Here the task is to pick, out of 11 crystals of space group Pmm2, one whose effective electron mass is 0.663 mₑ, within 0.020 mₑ. Each candidate is run separately with LDA in VASP. Here is the band gap for each candidate, taken from earlier calculations:

| candidate | band gap (eV) |
|---|---|
| In4AsP3 | 0.313 |
| Al6Sb2As3P | 0.755 |
| Al2In2SbAs3 | 0.441 |
| Al3Ga3As2P4 | 1.176 |
| KLiTa2O6 | 2.044 |
| NaLiTa2O6 | 2.099 |
| BaZr2PbO6 | 3.330 |
| MgZn2CdO4 | 0.766 |
| BaSrHfTiO6 | 2.449 |
| Ti2SnPb3O9 | 2.070 |
| Zn2Cd2SeS3 | 1.041 |

For crystals of space group Pmm2, earlier results suggest that a larger band gap usually comes with a larger effective electron mass, so the choice follows that trend.

1. First up is Al2In2SbAs3, which gives 0.047 mₑ.
2. The value falls short, so the choice falls on BaSrHfTiO6, which has a larger band gap of 2.449 eV. It gives 0.598 mₑ.
3. With the last result too low, BaZr2PbO6 follows (band gap 3.330 eV, which is larger), and it gives 0.661 mₑ.

BaZr2PbO6 meets the target with 0.661 mₑ, after three runs.